For Ca (fcc), we look for the pressure at which the Fermi velocity comes to 3.86 ×10⁵ m/s, allowing a deviation of 0.04 ×10⁵ m/s. Each run uses PBE in FLEUR MaX-R8.1. Calculations are available only at the following settings: 0, 1, 2 and 4 GPa.

Starting at 4 GPa, the calculation yields 3.05 ×10⁵ m/s. Since the opening run sat at an end of the available settings and fell short of the target, the search can move in one direction only. The next candidate is 1 GPa, which yields 3.61 ×10⁵ m/s. A straight line through the last two runs reaches the target at about -0.3 GPa. The nearest available setting is 0 GPa, which gives 3.85 ×10⁵ m/s. We have reached the target of 3.86 ×10⁵ m/s within the tolerance, so we stop.